### Choice of a crystal among crystals that contain rhodium by Sommerfeld coefficient

A Sommerfeld coefficient of 1.11 mJ/(K²·mol of atoms), within 0.20 mJ/(K²·mol of atoms), is the target for a search among 9 crystals that contain rhodium. The calculations use PBEsol+DMFT in w2dynamics 1.1.5 on the bands of Quantum ESPRESSO 7.5, one candidate after another. Relaxation of the crystal structures was done first, with r2SCAN. The calculations assume a paramagnet at 600 K.

The table gives the quasiparticle mass enhancement of the candidates, known from earlier calculations.

```
candidate     structure  mass enhancement
RhPb          NiAs type              1.09
TaRh3        Cu3Au type              1.13
RhIrMo6            Pm-3              1.14
Li2AlRh           F-43m              1.04
In3Rh2            P-3m1              1.08
In2Rh      antifluorite              1.06
Pt3Rh              Cmmm              1.10
V2CrRh5            Amm2              1.52
Co6NiRh            Pmm2              2.16
```

For crystals that contain rhodium, earlier results link a larger quasiparticle mass enhancement to a larger Sommerfeld coefficient in most cases. The choice of the next candidate follows this trend. For the first candidate, Pt3Rh, the Sommerfeld coefficient comes out as 5.47 mJ/(K²·mol of atoms). Too high, so the search moves to a smaller quasiparticle mass enhancement. The choice is Li2AlRh, with 1.04, which gives 0.77 mJ/(K²·mol of atoms). The value is too low. With a larger quasiparticle mass enhancement of 1.06, In2Rh is next and gives 1.24 mJ/(K²·mol of atoms). This is the crystal that was looked for, and the search stops here.